Adjusting strain along [0001] under uniaxial stress to reach a target volume per atom in VWCN (R3m)

Calculations at the r2SCAN level in VASP are used here to find at which strain along [0001] under uniaxial stress the volume per atom of VWCN (R3m) equals 9.854 Å³, within 0.010 Å³. At present, the calculations can be carried out at -2, -1, 0, +1 and +2 % only.

Starting at 0 %, the calculation gives 9.808 Å³. At present the value is too low. Physics tells us that stretching a crystal usually gives it more volume, so +2 % comes next. Its result is 9.914 Å³. Following a linear estimate from the last two results, the target lies near +0.9 %, so the next run is at +1 %. It gives 9.860 Å³. Here the result falls within the tolerance around the target 9.854 Å³, and the search ends.

Below, the runs described in this report are given in the order in which they were performed.

```json
[
  {"strain (%)": 0, "volume per atom (Å³)": 9.808},
  {"strain (%)": 2, "volume per atom (Å³)": 9.914},
  {"strain (%)": 1, "volume per atom (Å³)": 9.860}
]
```